I searched 8 crystals that contain tin for a maximum zone-centre phonon frequency without LO shift of 163.0 cm⁻¹, allowing 10.0 cm⁻¹ either way, calculating one candidate at a time with PET-MAD-S 1.6 in UPET. Earlier calculations give the mean nearest-neighbour distance for all candidates. I list them below.

```
candidate   structure  mean nearest-neighbour distance (Å)
CuAgPdSn       Pmn2_1                               2.7731
SnPb        NiAs type                               3.1918
Na6WSnO8           P2                               2.0818
Pt4Si3Sn3       P-6m2                               2.6019
Sn3Se2S          Immm                               2.9559
Si7Ge4Sn           Cm                               2.3904
GeSn4Te3S2       I4mm                               2.8458
RbSnAs         P6_3mc                               2.9656
```

The choice of candidates follows earlier results for crystals that contain tin: there, those whose mean nearest-neighbour distance is larger mostly have a maximum zone-centre phonon frequency without LO shift that is lower. I calculated Pt4Si3Sn3 first. The result was 257.8 cm⁻¹. Too high. I picked CuAgPdSn next, with a larger mean nearest-neighbour distance of 2.7731 Å, and obtained 182.2 cm⁻¹. Following a straight line through the last two results leads to a mean nearest-neighbour distance of about 2.8166 Å. I ran GeSn4Te3S2, the nearest remaining candidate at 2.8458 Å, and obtained 228.4 cm⁻¹. Here GeSn4Te3S2 went the wrong way, contrary to the rule of thumb. Clearly more than the mean nearest-neighbour distance matters, and I went on from there. To bring the value down, I turned to a crystal with a larger mean nearest-neighbour distance. That was Sn3Se2S, at 2.9559 Å, which gave 162.4 cm⁻¹. That is the crystal I was looking for: Sn3Se2S, with 162.4 cm⁻¹, found in four runs.